The target is an effective hole mass of 0.19 mₑ ± 0.04 mₑ. Among 11 crystals that contain barium, candidates are calculated one by one using r2SCAN (GPAW). The minimum direct gap of the candidates, known from previous calculations, is listed below.

| candidate | minimum direct gap (eV) |
|---|---|
| BaTiSO2 (P4/mmm) | 1.17 |
| BaAu2O2 (I4_1/amd) | 2.01 |
| BaCaTi2O6 (Amm2) | 2.81 |
| BaBe2P2 (I4/mmm) | 0.54 |
| BaO (rock salt) | 2.38 |
| Ba2ZnTeO6 (Fm-3m) | 1.60 |
| BaZrO3 (cubic perovskite) | 3.96 |
| Ba4NbInO8 (C2/m) | 3.31 |
| BaLiSb (P-6m2) | 1.03 |
| BaSrHgP2 (Cmc2_1) | 0.71 |
| Ba3MgNb2O9 (P-3m1) | 3.47 |

The selection is guided by earlier results for crystals that contain barium: in these, minimum direct gap and effective hole mass mostly increase together.

The first candidate, BaSrHgP2, gives an effective hole mass of 0.29 mₑ.

The next candidate, BaBe2P2, has a smaller minimum direct gap of 0.54 eV, chosen because the last result was too high. Its result is 0.21 mₑ.

With this result, the crystal matching the target of 0.19 mₑ is found.